The aim is to find the thickness of a film with (10-10) faces that brings the minimum direct gap of TiSiC2 (P6_3mc) to 0.64 eV, with a tolerance of 0.02 eV. Runs were done with PBEsol in VASP. Apart from 5.6, 8.4, 11.2 and 14 Å, no settings are accessible to the runs.

The first run, at 11.2 Å, gives 0.57 eV. The value is below the target. Since a single run does not show which way to go, a second one was made at 14 Å, giving 0.52 eV. The change was in the wrong direction, so the next run was made on the other side, at 8.4 Å. This gives 0.65 eV. This falls within the tolerance, so the search is complete after three runs.